### Finding the strain along [100] under uniaxial stress that gives ZrHfTaNbO8 (Cmm2) a chosen density

For ZrHfTaNbO8 (Cmm2), the task is to locate the strain along [100] under uniaxial stress that gives a density of 7.378 g/cm³, with a tolerance of 0.008 g/cm³. The runs are done with PBE in VASP. We cannot choose the setting freely, because runs are possible only at 0, +1, +2 and +3 %.

A first calculation at 0 % yields 7.427 g/cm³. As stretching a crystal usually lowers its density, and the present value is too high, the search moves towards +2 %. With this setting we obtain 7.325 g/cm³. A linear estimate based on the last two runs places the target at roughly +1.0 %. At +1 %, the closest setting we can use, the result is 7.375 g/cm³. This result is close enough to the target of 7.378 g/cm³, and the search stops after three runs.